Using PET-OMAD-S in UPET, I look for the biaxial strain in the (0001) plane at which the volume per atom of GaInSbAs (R3m) equals 28.5 Å³, within 0.1 Å³. I can only run the calculations at -1.5, 0, +1.5 and +3 %, so the answer must be picked from these settings.

I start at −1.5 % and get 28.0 Å³.

The value so far is too low. Since stretching a crystal usually gives it more volume, I know which side to search on, and I try +1.5 % next. It gives 29.2 Å³.

Drawing a straight line through the last two results, I expect the target near −0.2 %. I run the closest available setting, 0 %, and get 28.6 Å³.

This is within the tolerance of the target, so I stop here after three runs.